The target is a minimum direct gap of 2.44 eV, with a tolerance of 0.09 eV. We compute candidates from 12 crystals of three elements one after the other, using PBEsol+D3 in GPAW 26.7.0. Before these calculations, we relax the crystal structures with r2SCAN+D3(BJ). The following table gives the known mean atomic mass of each candidate:

| candidate | structure | mean atomic mass (u) |
|---|---|---|
| HgPbSe2 | R3m | 141.4 |
| GeSn2Se6 | P-31m | 87.1 |
| MgSnO2 | P2_1/m | 43.8 |
| SnPbAs2 | R3m | 118.9 |
| ZnSnO2 | P2_1/m | 54.0 |
| Zn2PI | P3m1 | 72.2 |
| Bi3SbTe6 | Pm | 151.4 |
| ZnPS3 | C2/m | 38.5 |
| AlHO2 | Cmc2_1 | 15.0 |
| ZnGeCl6 | C2 | 43.8 |
| BiSBr | Pnma | 107.0 |
| SnPbI6 | R3 | 135.9 |

Among crystals of three elements, a higher mean atomic mass has mostly gone together with a smaller minimum direct gap in earlier results, and the search makes use of this. Candidate one is SnPbI6, which yields 0.75 eV. This is too low, so we take a crystal with a lower mean atomic mass next: GeSn2Se6, whose mean atomic mass is 87.1 u. It gives 0.70 eV. Against the rule of thumb, GeSn2Se6 takes us further from the target, so the mean atomic mass alone does not decide. The search goes on. To raise the result, we pick ZnPS3, whose mean atomic mass is lower at 38.5 u. The calculation gives 2.44 eV. This crystal is the one the search looks for, and the search ends after three runs.